Calculations with r2SCAN+D3(BJ) in GPAW are used to search 13 sheets that contain arsenic for an electron affinity of 2.70 eV, within 0.06 eV. One candidate is calculated at a time.

For each candidate, the band gap is already known from previous calculations and is listed below.

```
candidate	form	band gap (eV)
As2S3	2 layers	2.3
SbAsO4	2 layers	4.0
As2Te3	2 layers	0.6
GeAs	single layer	1.8
AsPTe3	2 layers	0.5
As2Se3	3 layers	1.8
AsPO4	single layer	5.0
GeAsSe	single layer	2.3
SbAsI6	single layer	2.3
As2O3	3 layers	4.0
B2AsN	single layer	1.5
Ge3As2P	single layer	1.9
TiZnAs2S8	2 layers	0.6
```

Earlier results for sheets that contain arsenic show that those with a larger band gap mostly have a smaller electron affinity. This guides the choice of the next candidate.

The first candidate is As2Se3, whose electron affinity comes out as 3.81 eV.

To lower the result, the next crystal has a larger band gap: SbAsO4, at 4.0 eV. Its calculation gives 2.73 eV.

This is the crystal that was sought, and the search ends.